At which biaxial strain in the (0001) plane does the strain normal to the plane of InAgAsCl (P3m1) reach −1.672 %, within 0.200 %? This is answered with r2SCAN calculations in VASP. Runs are available only at -2, -1, +1 and +2 %.

At −1 % the result is 0.860 %. The result so far is too high, and a crystal that is stretched in a plane usually gets thinner across it. This points to +1 %, which gives −0.860 %. The last two runs, joined by a straight line, put the target near +1.9 %. The run at +2 %, the closest setting available, gives −1.706 %. This meets the target of −1.672 % within tolerance, so no further runs are needed.

Complete run log, in sequence:

| strain (%) | normal strain (%) |
|---|---|
| −1 | 0.860 |
| 1 | −0.860 |
| 2 | −1.706 |